The question addressed here is what pressure gives HfSn3O8 (P2) a band gap of 2.38 eV, allowing a deviation of 0.03 eV. It is answered by calculations with PBEsol in CP2K 2026.2. All calculations start from structures relaxed with r2SCAN. Results can be obtained at 0, 3, 6 and 12 GPa, but not at intermediate or further settings.

Starting at 0 GPa, the calculation returns 2.25 eV. The value from the first run, taken at an end of the range, was too low. Since the search cannot go further in that direction, it proceeds to 6 GPa, where the value is 2.52 eV.

The last two runs, joined by a straight line, point to approximately 2.9 GPa. At 3 GPa, the closest available setting, the value is 2.39 eV. The result is within the tolerance, so no further runs are needed. The search required three runs in total.